revPBE calculations in SIESTA are run on 9 crystals that contain germanium, one at a time, until one shows a minimum direct gap of 2.560 eV within 0.100 eV. The geometries come from a prior relaxation with PBE. The mean atomic mass of each candidate is known in advance and given below.

| candidate | structure | mean atomic mass (u) |
|---|---|---|
| HfGeO4 | I4_1/a | 52.5 |
| HfGeO4 | Cmmm | 52.5 |
| Si7Ge | I-42m | 33.7 |
| Zr2HfGeS8 | P-42m | 57.5 |
| Si2GeSn3N8 | Pm | 42.6 |
| Si5Ge3 | P-43m | 44.8 |
| SiGeO4 | Cmmm | 27.5 |
| Si7GeC8 | R3m | 22.8 |
| Zr2HfGeSe8 | P-42m | 88.8 |

In earlier results on crystals that contain germanium, the minimum direct gap was mostly smaller for those with a higher mean atomic mass. This trend guides the choice. Zr2HfGeS8 is calculated first and gives 0.744 eV. This is too low, so the next candidate has a lower mean atomic mass: SiGeO4, at 27.5 u. It gives 2.580 eV. The result meets the target, so this crystal ends the search.